KTaO3 (cubic perovskite): vary isotropic strain until the band gap is 2.30 eV (tolerance 0.01 eV). Calculated with PBE using the unnamed code. Runs are available only at -3, -2.4, -1.8, -1.2, -0.6 and 0 %.

The first calculation, at 0 %, gives 2.16 eV.

Result of the first run is below the target. That run already sat at the limit of the range, so the search can only move one way. -0.6 % gives 2.20 eV.

Still short of the target. Further on at -1.8 % gives 2.28 eV.

The last step helped but did not reach the target, so -2.4 % is next. It gives 2.33 eV.

Between -2.4 % and -1.8 %, which are neighbours among the available settings, the result passes 2.30 eV, but neither run is within tolerance. Best available: -1.8 %, 2.28 eV. Estimated crossing by linear interpolation: about -2.04 %.

The runs so far are listed below in chronological order.

```
strain (%)	band gap (eV)
0	2.16
-0.6	2.20
-1.8	2.28
-2.4	2.33
```